### Screening crystals that contain magnesium by minimum direct gap: a guide for beginners

The task is to pick out, from 11 crystals that contain magnesium, one that has a minimum direct gap of 2.899 eV within 0.200 eV. We calculate the minimum direct gap for a single candidate at a time with G0W0@PBE, run in ABINIT. Before these calculations, the crystal structures had already been relaxed with a different method, PBE.

For each candidate the mean atomic mass is known in advance, as the following table shows.

```
candidate          structure  mean atomic mass (u)
MgTe               NiAs type                 75.95
MgO                 P6_3/mmc                 20.15
MgSnO3      cubic perovskite                 38.20
MgCd2TeSe2              P3m1                 89.11
BaMg2Bi2               P-3m1                120.78
KMgF3       cubic perovskite                 24.08
MgTiO3                  P4mm                 24.03
Mg2ZnO3                P-3m1                 27.00
Mg2TeS                  P3m1                 52.07
SrMg2Sb2               P-3m1                 75.95
MgZn2O3                P-3m1                 33.84
```

Earlier work on crystals that contain magnesium shows a trend that helps here, since a higher mean atomic mass tends to come with a smaller minimum direct gap. Following this trend, we can pick the next candidate more sensibly.

Our first choice is MgO. Its minimum direct gap turns out to be 5.515 eV. This is too high, so we next try a crystal with a higher mean atomic mass: Mg2TeS, whose mean atomic mass is 52.07 u. It gives 2.692 eV. A linear estimate from the last two results gives a mean atomic mass of about 49.73 u. The closest remaining candidate is MgSnO3, at 38.20 u. The result is 3.203 eV. At this point the search has come to an end without a match. Judging from the results so far and the rule that guided the search, the crystal we are looking for should have a mean atomic mass between 38.20 u and 52.07 u. However, none of the candidates we have not yet tried falls in that range, so there is nothing left to test. The closest result we obtained was that of Mg2TeS, at 2.692 eV, after three runs in total.